Biaxial strain in the (0001) plane required for a given strain normal to the plane of MgCo6Si3Ge3 (P-6m2)

The aim is to find the biaxial strain in the (0001) plane at which MgCo6Si3Ge3 (P-6m2) has a strain normal to the plane of 0.47 %, within 0.10 %. The strain normal to the plane is calculated with PET-OMat-S in UPET 0.3.1. The settings at which a run can be performed are -2.4, -1.2, +1.2 and +2.4 %, and no intermediate values are available.

Run 1 is made at +2.4 %. Result: −1.08 %. −1.2 % is chosen next because the value so far is too low and a crystal that is stretched in a plane usually gets thinner across it. It gives 0.52 %. The result matches 0.47 % within the tolerance. The search ends here.